**Tl3AsSe2S (Cm): finding the pressure for a given lattice parameter c**

Search for the pressure that brings the lattice parameter c of Tl3AsSe2S (Cm) to 6.084 Å, within 0.020 Å. The values are calculated with PBEsol in VASP. The calculations can be done at 0, 2, 4 and 8 GPa and at no other setting.

First run: 2 GPa, giving 5.959 Å.

Because pressure usually shortens the lattice parameters and the current value is too low, the next setting to try is 0 GPa. This yields 6.091 Å.

This lies within the tolerance. The search ends.

The runs, interpolated, place exactly 6.084 Å near 0.11 GPa.